## Finding a crystal with a target lattice parameter a among crystals of the NiAs type

Among 13 crystals of the NiAs type, the goal is a lattice parameter a of 4.263 Å, within 0.050 Å. Candidates are calculated individually with optB88-vdW using SIESTA 5.4.2. The table below lists the mean atomic mass of each candidate, which is known in advance.

```json
[
  {"candidate": "HgTe", "mean atomic mass (u)": 164.1},
  {"candidate": "PbTe", "mean atomic mass (u)": 167.4},
  {"candidate": "ZnSe", "mean atomic mass (u)": 72.2},
  {"candidate": "ZrN", "mean atomic mass (u)": 52.6},
  {"candidate": "NiBi", "mean atomic mass (u)": 133.8},
  {"candidate": "BaO", "mean atomic mass (u)": 76.7},
  {"candidate": "SrO", "mean atomic mass (u)": 51.8},
  {"candidate": "NbN", "mean atomic mass (u)": 53.5},
  {"candidate": "ScTe", "mean atomic mass (u)": 86.3},
  {"candidate": "MoN", "mean atomic mass (u)": 55.0},
  {"candidate": "GeTe", "mean atomic mass (u)": 100.1},
  {"candidate": "KS", "mean atomic mass (u)": 35.6},
  {"candidate": "ScS", "mean atomic mass (u)": 38.5}
]
```

Among crystals of the NiAs type, the earlier results show a trend: a higher mean atomic mass mostly comes with a larger lattice parameter a. This tells us where to look.

1. For the first calculation I took ScTe. The result is 4.168 Å.
2. That is too low, so the next candidate should have a higher mean atomic mass: GeTe, with 100.1 u. It gives 4.246 Å.

So GeTe is the answer, with 4.246 Å. In total this needed two runs.